### Target transverse speed of sound in crystals that contain silicon

The task is to identify which of 12 crystals that contain silicon has a transverse speed of sound within 0.10 km/s of 2.34 km/s, calculating the transverse speed of sound with PET-OMat-S in UPET for one candidate at a time.

Known values of mean atomic mass for all candidates:

| candidate | structure | mean atomic mass (u) |
|---|---|---|
| Si9Ge3N16 | P1 | 25 |
| CoNiRuSi6 | I4mm | 43 |
| Co3SiSn3 | Cm | 80 |
| NiPtIr2Si4 | Pm | 94 |
| GaInCdSiAs4 | I-4 | 78 |
| La2AlSi | Amm2 | 83 |
| Ni7RuSi4 | C2/m | 52 |
| Si7Ge3Sn4 | Imm2 | 64 |
| Si5GeSnC5 | P3 | 33 |
| Ti4AlSi4Ge3 | C2 | 46 |
| TiCo2NiSi2 | P2_1/c | 47 |
| Co3Ru2Si10 | R-3m | 44 |

Within crystals that contain silicon, earlier results link a higher mean atomic mass to a lower transverse speed of sound in most cases. Candidates are chosen with this in mind.

The search begins with GaInCdSiAs4, which gives 2.46 km/s.

The result exceeds the target. Moving to a higher mean atomic mass, we take Co3SiSn3 (80 u), which gives 2.28 km/s.

This value matches the target of 2.34 km/s within the tolerance, so the search ends with this crystal.